The question is at which pressure the change in volume per atom of Si5SnC6 (P3m1) reaches -1.6 %, within 0.1 %. I answered it with PBE calculations in SIESTA. Keep in mind that I can only compute at 1.5, 3, 4.5 and 6 GPa.

My first run was at 1.5 GPa, which gives -0.8 %.

With the first run placed at one end of the range of settings and its result too high, all remaining candidates lie on a single side. Among them, 3 GPa comes next, and it gives -1.5 %.

That falls inside the tolerance, and the search took two runs in total.